At which biaxial strain in the (001) plane does the strain normal to the plane of Nb2SiC (P4/mmm) come to -0.648 %, within 0.070 %? MACE-MPA-0 calculations in MACE were used to find out. The available runs covered -2, -1, +1 and +2 %, and nothing in between or beyond.

At -2 %, the initial run yielded 0.725 %. It was known that a crystal that is stretched in a plane usually gets thinner across it. As the current value was too high, the search moved to +1 %, which gave -0.341 %. A straight line through the last two runs reached the target at about +1.9 %. The nearest available setting was +2 %, which gave -0.657 %. The tolerance was met, and the search ended here.